This section identifies which of 8 crystals of space group P4/mbm that contain tin has a mean nearest-neighbour distance of 2.6494 Å, within 0.0200 Å. We calculated candidates one by one with MACE-MPA-0 in MACE 0.3.16. The table lists the mean atomic mass of each candidate, which was already known.

| candidate | mean atomic mass (u) |
|---|---|
| SnPbO3 | 74.8 |
| Hf2Ni2Sn | 118.6 |
| Sr2ZrSnO6 | 48.1 |
| Sr2HfSnO6 | 56.8 |
| SrSnO3 | 50.9 |
| Sr2RuSnO6 | 49.1 |
| Sc2Ni2Sn | 65.2 |
| Sr2TiSnO6 | 43.8 |

Earlier results for crystals of space group P4/mbm that contain tin show that those with a higher mean atomic mass mostly have a larger mean nearest-neighbour distance. We used this to guide the choice.

The first candidate is Sr2TiSnO6. Its mean nearest-neighbour distance is 2.1252 Å.

The value is too low. The next candidate, Hf2Ni2Sn, has a higher mean atomic mass of 118.6 u and gives 2.6344 Å.

Its value matches 2.6494 Å within the tolerance, so this crystal is the one we looked for.